Determination of the biaxial strain in the (001) plane that gives Ba2InSbSe5 (Cmc2_1) a prescribed volume per atom

Calculations with LDA in VASP are used to find the biaxial strain in the (001) plane at which the volume per atom of Ba2InSbSe5 (Cmc2_1) comes to 29.316 Å³, allowing a deviation of 0.070 Å³. Only the settings -3, -1.5, 0, +1.5 and +3 % are accessible to calculation.

The initial run is made at -3 %. It gives 27.870 Å³. The next run uses -1.5 % and gives 28.204 Å³. This setting was chosen because the value so far was too low, and stretching a crystal usually gives it more volume. According to a straight line through the last two points, the target lies at about +3.5 %. Of the available settings, +3 % is nearest. It yields 29.352 Å³. This result agrees with the target of 29.316 Å³ within the tolerance, and the search ends after three runs.